A search among crystals that contain oxygen for a chosen band gap

PBE+D3(BJ) calculations in SIESTA, done one candidate at a time, are used to find which of 11 crystals that contain oxygen has a band gap within 0.10 eV of 4.16 eV. All calculations start from structures previously relaxed with PBEsol.

The following table lists the candidates together with their known mean atomic mass.

```json
[
  {"candidate": "Si2GeSnO8", "structure": "Pm", "mean atomic mass (u)": 31.29},
  {"candidate": "Mg2Hg2OF6", "structure": "Pmmn", "mean atomic mass (u)": 52.71},
  {"candidate": "Mg2SiO4", "structure": "spinel", "mean atomic mass (u)": 20.10},
  {"candidate": "Ba3SrSn4O12", "structure": "Pmm2", "mean atomic mass (u)": 58.32},
  {"candidate": "Mg3ZnSi4O12", "structure": "C2", "mean atomic mass (u)": 22.13},
  {"candidate": "Si3GeO8", "structure": "Immm", "mean atomic mass (u)": 23.74},
  {"candidate": "MgZnSi2O6", "structure": "I222", "mean atomic mass (u)": 24.18},
  {"candidate": "SiGe2SnO8", "structure": "P2/m", "mean atomic mass (u)": 35.00},
  {"candidate": "Al4SnO8", "structure": "C2/m", "mean atomic mass (u)": 27.28},
  {"candidate": "SiO2", "structure": "P4_32_12", "mean atomic mass (u)": 20.03},
  {"candidate": "SiGeO4", "structure": "Pmn2_1", "mean atomic mass (u)": 27.45}
]
```

For crystals that contain oxygen, earlier results suggest that the band gap is mostly smaller where the mean atomic mass is higher. We use this as a guide. Starting with Mg2Hg2OF6, we obtain 2.15 eV. Since the result is below the target, the next candidate should have a lower mean atomic mass. We choose SiGe2SnO8 (35.00 u), which gives 1.58 eV. With SiGe2SnO8, the result moved the wrong way. The rule of thumb is only a rough guide, and the mean atomic mass is not all that matters. We carry on. Because the last result is too low, the next choice is SiO2, a crystal with a lower mean atomic mass (20.03 u). It gives 6.11 eV. A linear estimate from the last two results places the target near a mean atomic mass of 26.47 u. The nearest remaining candidate is Al4SnO8 (27.28 u), which yields 3.48 eV. We next take MgZnSi2O6, whose mean atomic mass of 24.18 u is closest to the linear estimate of 25.41 u from the last two results. It gives 4.12 eV. That is within the tolerance, so the search ends with this crystal.